At which pressure does AlP (wurtzite) attain a lattice parameter c of 6.3173 Å, within 0.0020 Å? PBEsol calculations in VASP address this. Within this study, simulations are restricted to 0, 0.5, 1 and 1.5 GPa.

At 0 GPa, the initial calculation yields 6.3397 Å. The value so far is too high. Since pressure usually shortens the lattice parameters, the next run uses 0.5 GPa and gives 6.3279 Å.

Following a straight line through the latest pair of runs points to roughly 0.95 GPa. The calculation at 1 GPa returns 6.3165 Å. Agreement with the target of 6.3173 Å is within the tolerance, which concludes the search after three runs.